### Finding the biaxial strain in its plane that gives GaInSe2 (single layer) the wanted maximum zone-centre phonon frequency without LO shift

The aim here is to find the biaxial strain in its plane at which GaInSe2 (single layer) has a maximum zone-centre phonon frequency without LO shift of 262 cm⁻¹, within 1 cm⁻¹. The calculations use r2SCAN in VASP. Keep in mind that results exist only at 0, +0.75, +1.5 and +2.25 %.

The first run, at +0.75 %, gives 266 cm⁻¹. The target is lower than that, but one point isn't enough to know which way to go. A run at 0 % gives 270 cm⁻¹.

From the last two runs, a linear estimate gives roughly +1.50 %. The next run is at +1.5 %, the nearest available, and gives 262 cm⁻¹. This is close enough to the target of 262 cm⁻¹, and the search ends after three runs.